This section looks for the strain along [010] under uniaxial stress at which SrSnO3 (Pnma) has a volume per atom of 13.737 Å³. A deviation of 0.009 Å³ is allowed. The calculations use PBE in Quantum ESPRESSO. Results can be computed for -1, 0, +1 and +2 %, but not for any other setting.

I started at +2 %. This gives 13.854 Å³. So far the result is too high. Since stretching a crystal usually gives it more volume, the next setting should be +1 %. The run with +1 % gives 13.796 Å³. Following a straight line through the last two points, the target lies near 0.0 %. The next run is therefore at 0 %. It gives 13.736 Å³. This result is within the tolerance of the target. The search ends here.